At what pressure does ScAs (rock salt) reach a shear modulus of 65.1 GPa, to within 0.7 GPa? Calculations with PET-OMAD-S in UPET 0.3.1 can settle this. Only the following settings are available for the runs: 0, 5, 10 and 15 GPa.

The first run, at 0 GPa, gives 51.3 GPa. Since the opening run sat at an extreme of the available settings and fell short, there is only one direction left to go. The next choice is therefore 5 GPa, which gives 55.5 GPa.

Drawing a straight line through the last two points puts the target near 16.4 GPa. The closest setting I can use is 15 GPa, and it gives 65.3 GPa. That meets the target within the tolerance, and the search ends here.